For Si2GeN4 (P2_1/m), we look for the biaxial strain in the (001) plane that brings the band gap to 3.825 eV, within 0.004 eV. Each setting is calculated with GFN1-xTB, using tblite 0.8.0. Possible runs are restricted to the settings -3, -2, -1 and 0 %.

Run 1 is at 0 %. It gives 3.695 eV.

First run: extreme setting, value too low. Only the settings on one side remain, so −1 % comes next. Result: 3.769 eV.

A straight line through the last two runs reaches the target at about −1.8 %. The nearest available setting is −2 %, which gives 3.813 eV.

The direction was right but the step too small. A run at −3 % gives 3.823 eV.

With this, the target 3.825 eV is met within the tolerance. The search is complete.

The runs made so far are gathered in the following table, in order.

| strain (%) | band gap (eV) |
|---|---|
| 0 | 3.695 |
| −1 | 3.769 |
| −2 | 3.813 |
| −3 | 3.823 |